Selecting a crystal from the films that contain oxygen by its electron affinity

We sought which of 11 films that contain oxygen has an electron affinity of 4.6 eV, within 0.2 eV, calculating the electron affinity one candidate at a time with PBE in CP2K 2026.2. Structural relaxation preceded these calculations and was done with PBEsol. Table entries below give the band gap of each candidate as known from earlier calculations.

| candidate | crystal structure | film | band gap (eV) |
|---|---|---|---|
| Zn2SiO4(010) | Pbam | 4.7 Å | 1.77 |
| NaGeNO(100) | Pca2_1 | 8.4 Å | 2.24 |
| ZrHfO4(001) | P2_1 | 15.7 Å | 2.38 |
| ScGa2InO6(10-10) | P-3m1 | 8.6 Å | 1.86 |
| La2O3(11-20) | P-3m1 | 5.9 Å | 2.35 |
| LiNbO3(11-20) | R-3 | 5.2 Å | 3.74 |
| Ba2SnO4(001) | – | 13 Å, Ba at the surface | 2.39 |
| BiVO4(100) | P4/nbm | 11.2 Å | 1.66 |
| Mg2P2O7(110) | C2/m | 15.0 Å | 4.94 |
| SnO2(0001) | P3_221 | 6.3 Å | 1.55 |
| MgZnO2(010) | Cm | 8.2 Å | 2.13 |

The choice among the candidates is guided by earlier results for films that contain oxygen, in which a larger band gap mostly came with a smaller electron affinity.

The search starts with MgZnO2(010), which yields an electron affinity of 3.5 eV.

As the result is too low, SnO2(0001) was taken next because of its smaller band gap, 1.55 eV, and it gives 6.2 eV.

A linear estimate from the last two results places the target near a band gap of 1.89 eV. The closest remaining candidate is ScGa2InO6(10-10), with 1.86 eV. It gives 4.5 eV.

The search therefore ends with this crystal, which is the one that was sought.